Among 9 crystals of space group Cmcm, the one with a band gap of 3.304 eV, within 0.100 eV, is sought. Candidates are calculated one after another with HSE06, using VASP. Structural relaxation preceded these calculations and was performed with r2SCAN. The following table gives the known mean atomic mass of every candidate.

```json
[
  {"candidate": "VGaO4", "mean atomic mass (u)": 30.78},
  {"candidate": "VAlO4", "mean atomic mass (u)": 23.65},
  {"candidate": "VCrO4", "mean atomic mass (u)": 27.82},
  {"candidate": "Al2O3", "mean atomic mass (u)": 20.39},
  {"candidate": "SrTe2O6", "mean atomic mass (u)": 48.76},
  {"candidate": "BiPSe4", "mean atomic mass (u)": 92.64},
  {"candidate": "VInO4", "mean atomic mass (u)": 38.29},
  {"candidate": "ZrSi", "mean atomic mass (u)": 59.65},
  {"candidate": "Mg3SeS2", "mean atomic mass (u)": 36.00}
]
```

The choice was guided by a trend found in earlier results for crystals of space group Cmcm: where the mean atomic mass is higher, the band gap is mostly smaller.

1. VAlO4 is calculated first and gives 4.698 eV.
2. To lower the result, a candidate with a higher mean atomic mass is selected: VInO4 (38.29 u), giving 4.663 eV.
3. The result lies above the target, so SrTe2O6, whose mean atomic mass is higher at 48.76 u, is calculated next. It yields 3.258 eV.

The target is met by SrTe2O6, at 3.258 eV, after three runs.